## Screening crystals that contain indium by minimum direct gap

Among 12 crystals that contain indium, I want one whose minimum direct gap is 0.77 eV, within 0.05 eV. I run WC in FLEUR, one candidate after another. I relaxed all crystal structures with r2SCAN before these calculations. The mean atomic mass is known in advance for all candidates:

<table>
<tr><th>candidate</th><th>structure</th><th>mean atomic mass (u)</th></tr>
<tr><td>Sc3InN4</td><td>P2_1/m</td><td>38.21</td></tr>
<tr><td>AlInAs2</td><td>P-4m2</td><td>72.91</td></tr>
<tr><td>YSc2InN4</td><td>R-3m</td><td>43.71</td></tr>
<tr><td>Zn2GaIn3O8</td><td>R-3m</td><td>48.07</td></tr>
<tr><td>AlInAsP</td><td>R3m</td><td>61.92</td></tr>
<tr><td>Sc4InN5</td><td>I4/m</td><td>36.47</td></tr>
<tr><td>LiInTe2</td><td>P3m1</td><td>94.24</td></tr>
<tr><td>ScAl2InN4</td><td>P2/m</td><td>33.72</td></tr>
<tr><td>ScInN2</td><td>Pmmn</td><td>46.95</td></tr>
<tr><td>YIn4N5</td><td>I4/m</td><td>61.82</td></tr>
<tr><td>ScInN2</td><td>R3m</td><td>46.95</td></tr>
<tr><td>AlIn3P4</td><td>Cm</td><td>61.92</td></tr>
</table>

Previous results for crystals that contain indium link mean atomic mass and minimum direct gap. Those with a higher mean atomic mass mostly have a smaller minimum direct gap, and I choose on that basis. I begin with Sc4InN5 and get a minimum direct gap of 1.42 eV. The result is above the target, so the next pick has a higher mean atomic mass. That is YIn4N5, with 61.82 u, and it gives 0.74 eV. This crystal meets the target. Done after two runs.